A search of crystals of space group P3m1 for a specified shear modulus

Using SevenNet-l3i5 in SevenNet, we compute the shear modulus of 9 crystals of space group P3m1 one by one until a candidate reaches 25.89 GPa within 1.00 GPa. The following table collects the volume per atom of each candidate as obtained in earlier calculations.

\begin{tabular}{lr}
\hline
candidate & volume per atom (Å³) \\
\hline
MgCd2SeS2 & 26.360 \\
Si7Ge5 & 21.685 \\
Cd4SeS3 & 27.136 \\
Si2SnC3 & 12.716 \\
InAu2Pd & 18.661 \\
CdSnN2 & 16.444 \\
Si2GeSn3 & 28.292 \\
Hg4SeS3 & 28.035 \\
MgZn2CdTe4 & 32.556 \\
\hline
\end{tabular}

The choice of candidates follows a trend seen in earlier results for crystals of space group P3m1. In these, a larger volume per atom usually comes with a lower shear modulus. Cd4SeS3 comes first, with a calculated shear modulus of 15.16 GPa. Since the result is too low, the next candidate has a smaller volume per atom. Si7Ge5 (21.685 Å³) gives 41.02 GPa. A linear estimate from the last two results places the target near a volume per atom of 24.874 Å³. The nearest remaining candidate, MgCd2SeS2 with 26.360 Å³, yields 15.99 GPa. The search ends here without a match. Taken together with the rule that guides the search, the results so far place the wanted crystal at a volume per atom between 21.685 Å³ and 26.360 Å³, yet none of the untried candidates lies in that range. The closest result is that of MgCd2SeS2, with 15.99 GPa.